Among 13 crystals that contain calcium, I searched for an elastic constant C11 of 254.0 GPa within 10.0 GPa, running LDA in VASP for one candidate at a time.

Each candidate already has a calculated mean nearest-neighbour distance from earlier work. These are the values:

| candidate | mean nearest-neighbour distance (Å) |
|---|---|
| BaCa2As2 (P-3m1) | 2.99 |
| CaTe (rock salt) | 3.11 |
| CaClF (P4/nmm) | 2.49 |
| CaLiBi (half-Heusler) | 3.05 |
| Ca2TiSnO6 (P4/mmm) | 2.09 |
| Ca2AsI (R-3m) | 2.96 |
| CaTiO3 (cubic perovskite) | 2.06 |
| SrCaS2 (R-3m) | 2.85 |
| CaBe2As2 (P-3m1) | 2.41 |
| BaCa2Bi2 (P-3m1) | 3.23 |
| Ca2ZrSnO6 (P4/mmm) | 2.17 |
| CaPd (CsCl type) | 2.96 |
| Na2Ca3Te4 (P-43m) | 3.01 |

Among crystals that contain calcium, a larger mean nearest-neighbour distance has mostly gone with a lower elastic constant C11 in earlier results, so the search uses that.

The calculated elastic constant C11 of Ca2TiSnO6, the first candidate, is 320.1 GPa.

Too high, so next a crystal with a larger mean nearest-neighbour distance: CaBe2As2 (2.41 Å), which gives 172.8 GPa.

Linear estimate from the last two points: mean nearest-neighbour distance about 2.23 Å. Nearest candidate left: Ca2ZrSnO6 at 2.17 Å. Result: 293.1 GPa.

Nothing found. Going by the data collected and the rule the search follows, the window for mean nearest-neighbour distance is 2.17 Å to 2.41 Å, and no remaining candidate sits inside it. The nearest value came from Ca2ZrSnO6: 293.1 GPa.